# Search for the biaxial strain in the (001) plane that gives Li2O (antifluorite) the wanted minimum direct gap

Using GPAW 26.7.0 with LDA, a series of runs for Li2O (antifluorite) was made to locate the biaxial strain in the (001) plane that gives a minimum direct gap of 5.512 eV to within 0.020 eV. Only the settings -3, -2, -1 and 0 % were accessible in the calculations.

At -1 %, the initial value is 5.633 eV.

To see which way to move from a value that is too high, the setting is changed to -2 %, where the result is 5.752 eV.

A straight line through the last two runs reaches the target at about 0.0 %. The nearest available setting is 0 %, which gives 5.514 eV.

With this value inside the tolerance, the search is complete.